We sought the biaxial strain in the (11-20) plane at which the volume per atom of Si3Ge2 (R-3m) reaches 24.28 Å³, within 0.08 Å³, using GFN1-xTB calculations in tblite. Runs can be carried out only at 0, +1.5, +3 and +4.5 %, with no intermediate settings.

We began at +1.5 %, which yields 23.24 Å³. So far the value is too low. It is known that stretching a crystal usually gives it more volume, and the search therefore continues with +3 %, for which we obtain 23.75 Å³. According to a linear estimate from the last two runs, the target is reached at about +4.6 %. At +4.5 %, the closest available setting, we find 24.32 Å³. This agrees with the target of 24.28 Å³ within the tolerance, and the search therefore ends here.